### Setting the effective electron mass of RuO4 (C2/c) by biaxial strain in the (100) plane

Target: an effective electron mass of 2.087 mₑ, within 0.006 mₑ, for RuO4 (C2/c). Setting varied: biaxial strain in the (100) plane. Method: HSE06+D3(BJ) in VASP 6.6.1. All calculations use structures previously relaxed with r2SCAN+D3(BJ). Calculations are available only at -3, -2, -1 and 0 %.

The first run, at 0 %, gives 2.201 mₑ. The opening run, at an extreme setting, gave too high a value. That leaves settings on a single side. Next is -1 %, with a result of 2.159 mₑ. By a linear estimate the target lies at about -2.7 %. The run at -3 %, the nearest setting, gives 2.089 mₑ. That result meets the target of 2.087 mₑ within the tolerance. The search stops after three runs.